Our aim is a crystal with a volume per atom of 51.4 Å³, within 0.4 Å³, among 14 crystals that contain arsenic. We calculate candidates one after the other with TPSS in VASP.

Below, we list the mean atomic mass of each candidate, available before the search.

```
candidate,mean atomic mass (u)
CaZrAs2 (R-3m),70
AlGa2As2P (I-4m2),58
Al2In4As3P3 (Cm),69
Cu3AsSe4 (P-43m),73
BaPbAsI (Pmm2),137
AlTlAsP (P3m1),84
KIn2AsC (P4mm),71
Mg4ZnHgAs4 (P3m1),66
Mg6As2PBr3 (R32),47
In3SbAsP (Imm2),95
SrCd2As2 (P-3m1),92
Ga2In4As3P3 (Cm),76
Al2GaSbAs2 (P3m1),66
InBAsP (Pmm2),58
```

The search relies on earlier results for crystals that contain arsenic, in which a higher mean atomic mass mostly comes with a larger volume per atom.

The first candidate is AlTlAsP, and its volume per atom comes out at 25.5 Å³. The last value lies below the target, so the next candidate needs a higher mean atomic mass. We choose BaPbAsI (137 u), which gives 51.5 Å³. With this result the crystal matches 51.4 Å³, and the search stops after two runs.